SCAN calculations in VASP locate the biaxial strain in the (11-20) plane that gives ZrN (NiAs type) a volume per atom of 11.94 Å³, within 0.01 Å³. The available runs cover -1.5, -1, -0.5 and 0 % and no settings in between.

The first run, at 0 %, gives 12.03 Å³. The current result is too high, and stretching a crystal usually gives it more volume. The search therefore tries −0.5 % next and obtains 11.94 Å³. That meets the target of 11.94 Å³ within the tolerance, and the search stops.